**Searching over the isotropic strain for a chosen volume per atom of PtS (P4_2/mmc)**

At what isotropic strain does PtS (P4_2/mmc) get a volume per atom of 17.15 Å³, within 0.06 Å³? Calculations with PBEsol in the unnamed code answer that. Settings other than -3, -2.4, -1.8, -1.2, -0.6 and 0 % could not be run, so only those values are covered.

The first run, at 0 %, gives 18.32 Å³.

The value so far is too high. Since a stretched lattice has more volume per atom, the next setting to try is -1.8 %, which gave 17.35 Å³.

Drawing a straight line through the last two points puts the target near -2.17 %. At -2.4 %, the closest setting available, the result is 17.03 Å³.

No setting hits the target. The target of 17.15 Å³ lies between the results for -2.4 % and -1.8 %, two neighbouring settings, but neither is within tolerance. The closest is -2.4 % at 17.03 Å³, and a straight line between the two results reaches the target at about -2.18 %.

All runs in one place, in the order they were done:

| strain (%) | volume per atom (Å³) |
|---|---|
| 0 | 18.32 |
| -1.8 | 17.35 |
| -2.4 | 17.03 |